**Selecting one of the films with (10-10) faces by electron affinity**

I looked among 11 films with (10-10) faces for an electron affinity of 4.023 eV, within 0.070 eV. The electron affinity was calculated for one candidate after another, with PBE in Quantum ESPRESSO 7.5. I start from the band gaps obtained in earlier calculations, which the table below gives for each candidate.

| candidate | crystal structure | film | band gap (eV) |
|---|---|---|---|
| SiC(10-10) | wurtzite | 21.4 Å, H-capped | 2.46 |
| ZnSe(10-10) | wurtzite | 14.0 Å | 1.54 |
| GaInBiI(10-10) | P6_3mc | 13.2 Å | 0.29 |
| Al3Ga3Sb3As2P(10-10) | P31m | 18.8 Å | 0.50 |
| AlP(10-10) | wurtzite | 6.7 Å | 1.85 |
| AlN(10-10) | wurtzite | 10.9 Å | 2.62 |
| ScAl2Ga3N6(10-10) | P31m | 4.9 Å | 1.68 |
| Pb4SeS3(10-10) | R-3m | 4.9 Å | 1.40 |
| LaI3(10-10) | P6_3/m | 7.9 Å | 2.39 |
| K2Si2Pb2O7(10-10) | P-3 | 9.9 Å | 3.16 |
| Al2GaB3P3N3(10-10) | P31m | 4.8 Å | 1.48 |

I relied on a trend seen in earlier results for films with (10-10) faces: where the band gap is larger, the electron affinity mostly falls. The first candidate is SiC(10-10), and its electron affinity comes out as 2.455 eV. Too low, so I looked for a smaller band gap and took Pb4SeS3(10-10) (1.40 eV). The result is 3.352 eV. The linear estimate from the last two results is a band gap of about 0.61 eV. Among the remaining crystals, Al3Ga3Sb3As2P(10-10) with 0.50 eV is nearest, and its result is 4.017 eV. So this is the crystal that the search was meant to find, reached after three runs.